### Screening crystals that contain zinc for mean nearest-neighbour distance

The aim is a crystal among 8 crystals that contain zinc whose mean nearest-neighbour distance is 2.3166 Å, within 0.0100 Å. The mean nearest-neighbour distance is obtained with PBEsol+D3(BJ) in GPAW for one candidate after another.

Below, each candidate is listed with its known mean atomic mass.

| candidate | mean atomic mass (u) |
|---|---|
| Zn3BeTe4 (P3m1) | 89.4 |
| Zn3BeSe4 (P3m1) | 65.1 |
| ZnHgS2 (P-4m2) | 82.5 |
| Zn3SeS2 (P3m1) | 56.5 |
| MgZnF4 (Cmmm) | 27.6 |
| ZnGeAsP (P3m1) | 61.0 |
| Zn3BeS4 (P3m1) | 41.7 |
| MgZnO2 (P4/mmm) | 30.4 |

For crystals that contain zinc, earlier results link the mean atomic mass to the mean nearest-neighbour distance: where the mean atomic mass is higher, the mean nearest-neighbour distance is mostly larger. The choice of candidates follows this.

First, MgZnO2 is calculated: 2.1029 Å. The target lies above this value, so ZnGeAsP, at a higher mean atomic mass of 61.0 u, is calculated next: 2.3313 Å. A straight line through the last two points suggests a mean atomic mass of about 59.0 u, so Zn3SeS2, with 56.5 u, is next. It gives 2.3169 Å. This is the crystal sought. The search took three runs.